Which of 12 crystals that contain selenium has a density of 5.36 g/cm³, within 0.20 g/cm³? Candidates are calculated one at a time with PBE using VASP 6.6.1. Below is the mean atomic mass of each candidate, known before the search.

| candidate | structure | mean atomic mass (u) |
|---|---|---|
| InAg9Te8Se2 | P1 | 113.22 |
| Cd2Se3 | P6/mmm | 92.35 |
| Mg2Se | I4/mmm | 42.53 |
| Mg2BeSeO2 | Pmmm | 28.10 |
| Zn3Se2S | Cmc2_1 | 64.36 |
| InMoSe3 | P-6m2 | 89.54 |
| Be3Te2Se | P6_3mc | 60.20 |
| PbSe | P6_3mc | 143.09 |
| MgSe2 | Pnnm | 60.75 |
| BiSe | CsCl type | 143.98 |
| ZnBeSe2 | P-6m2 | 58.08 |
| SnSe2 | rutile | 92.22 |

Earlier results for crystals that contain selenium show a trend. Those with a higher mean atomic mass mostly have a higher density. This trend guides the choice of candidates. First, Mg2Se is calculated. It gives 3.20 g/cm³. The value is too low. The next crystal, InMoSe3, has a higher mean atomic mass of 89.54 u. The result is 5.43 g/cm³. The search is complete after two runs. This crystal meets the target.